The question is which of 9 crystals of space group P-6m2 has an elastic constant C13 of 51 GPa, within 7 GPa. Candidates were calculated one after another with PBEsol using CP2K.

The formation energy of each candidate, as known from earlier calculations, is listed in the following table.

```
candidate	formation energy (eV/atom)
In3IBr2	-0.6657
W2SiGe	0.0931
Zr2TaNbN4	-1.6864
RhRu3	-0.0064
TaNbN2	-1.3889
SrAlSn	-0.3874
K3IBr2	-1.7853
TaNbPC	-0.1200
W2SiB	-0.0769
```

The selection was guided by earlier results for crystals of space group P-6m2, in which a higher formation energy is mostly accompanied by a higher elastic constant C13. The calculation for TaNbN2, taken first, gave 180 GPa. This result is too high, so a candidate with a lower formation energy was taken next: K3IBr2, with a formation energy of -1.7853 eV/atom. It gave 8 GPa. Drawing a straight line through the last two results gives a formation energy of about -1.6862 eV/atom. Calculation of Zr2TaNbN4, the nearest remaining candidate at -1.6864 eV/atom, yielded 163 GPa. The search for a crystal with a target of 51 GPa ended without success. It was inferred from the results and from the guiding rule that the formation energy of such a crystal should lie between -1.7853 eV/atom and -1.6864 eV/atom. No untried candidate was available in this range, and the closest result recorded was K3IBr2's, at 8 GPa.